A crystal with a formation energy of -0.835 eV/atom, to within 0.080 eV/atom, is to be found among 9 crystals that contain lanthanum. Each candidate is calculated in turn with PBE in the unnamed plane-wave code. Listed below, for each candidate, is the volume per atom as obtained in earlier calculations.

```
candidate   structure  volume per atom (Å³)
KLaTi2O6        Fm-3m                 12.13
LiLa2NiSb4      P-4m2                 25.15
LaIrSi3          I4mm                 18.29
KLa2TaO6         P4mm                 15.62
La4Se3S         Pm-3m                 27.73
LaTa2CuO7       I-4m2                 13.64
La2AlRuO6      P4/mmm                 11.85
LaZn3Si2       P6/mmm                 18.47
LaY4N5           R-3m                 15.50
```

Among crystals that contain lanthanum, a larger volume per atom has mostly been found together with a higher formation energy in earlier results, and the selection was guided accordingly. For the first candidate, LaY4N5, a value of -1.587 eV/atom is found. With the result too low, LaZn3Si2 is taken next, as its volume per atom of 18.47 Å³ is larger. It gives -0.176 eV/atom. A straight line through the last two results puts the target at a volume per atom of about 17.08 Å³. Of the remaining candidates, LaIrSi3 comes closest with 18.29 Å³, and it gives -0.852 eV/atom. The target of -0.835 eV/atom is matched within the tolerance by this crystal, and the search was closed after three runs.